## The density of Zn2GeSnO6 (R3) as a function of biaxial strain in the (10-10) plane

Calculations with MACE-MPA-0+D3(BJ) in MACE are used to find the biaxial strain in the (10-10) plane at which the density of Zn2GeSnO6 (R3) comes to 6.477 g/cm³, to within 0.009 g/cm³. Calculations are available only at -0.75, 0, +0.75 and +1.5 %.

Initially, a run is made at -0.75 %. It returns 6.598 g/cm³. Because stretching a crystal usually lowers its density, a value that is too high points to 0 % as the next setting. This run gives 6.540 g/cm³. A straight line through the last two runs reaches the target at about +0.81 %. The nearest available setting lies at +0.75 %, where the result is 6.482 g/cm³. With this result inside the tolerance, the search is complete after three runs.